The aim is to find, among 10 crystals of space group Ibam, one with a volume per atom of 25.44 Å³ within 0.40 Å³. Candidates are calculated one by one using MACE-MPA-0 in MACE. The table below gives the known mean atomic mass of every candidate.

| candidate | mean atomic mass (u) |
|---|---|
| Cs2MnS2 | 76.98 |
| NaAlHg2As2 | 100.17 |
| K2NaAlAs2 | 46.34 |
| Ba2ZnBi2 | 151.60 |
| ZnSiO3 | 28.29 |
| Rb2MnS2 | 58.00 |
| K2GeAs2 | 60.13 |
| Na2ZnSe2 | 53.86 |
| Cs2SiP2 | 71.17 |
| K2MnS2 | 39.45 |

Earlier results for crystals of space group Ibam show that those with a higher mean atomic mass mostly have a larger volume per atom, and this guides the choice of the next candidate. We begin with Cs2SiP2, which gives 32.90 Å³. Since the value is too high, ZnSiO3 is tried next because of its lower mean atomic mass of 28.29 u. Its result is 14.53 Å³. Drawing a straight line through the two most recent results points to a mean atomic mass near 53.76 u. We therefore try Na2ZnSe2 (53.86 u) and obtain 24.53 Å³. The last two results, joined by a straight line, indicate a mean atomic mass of around 56.19 u. The closest candidate still available is Rb2MnS2 (58.00 u). Its result is 30.40 Å³. The search ends here without a match. On the basis of the results so far and the rule guiding the search, the wanted crystal should have a mean atomic mass between 53.86 u and 58.00 u, but none of the candidates not yet calculated falls in that range. The closest result was that of Na2ZnSe2, at 24.53 Å³.